# Looking through crystals that contain silver for a crystal of the right density

We want to find, among 11 crystals that contain silver, one with a density of 7.1 g/cm³ (within 0.2 g/cm³). Each candidate is calculated in turn using vdW-DF-cx in SIESTA.

As a guide, the mean atomic mass of all candidates is listed here.

```
candidate           mean atomic mass (u)
CuAg3Br4 (P-43m)                   88.35
Rb3Cr2AgO8 (P-3m1)                 42.59
K2AgPdF6 (Fm-3m)                   40.65
Ag2SnPbS5 (P3m1)                   77.99
MgAg6 (I4/mmm)                     95.93
CuAg (CsCl type)                   85.71
ZnAg (R-3m)                        86.62
NiAgPdSn (Amm2)                    97.92
LuAg (CsCl type)                  141.42
InAgO2 (R-3m)                      63.67
Al3Cu3Ag2 (C2/m)                   60.92
```

To choose the next candidate, it helps that for crystals that contain silver a higher mean atomic mass has mostly gone with a higher density in earlier results.

First up is NiAgPdSn, and its density is 10.3 g/cm³. Since the result is too high, I moved to a crystal with a lower mean atomic mass, namely Al3Cu3Ag2 (60.92 u), which gives 7.1 g/cm³. With this result the crystal counts as a match for 7.1 g/cm³, and no further candidates need to be checked.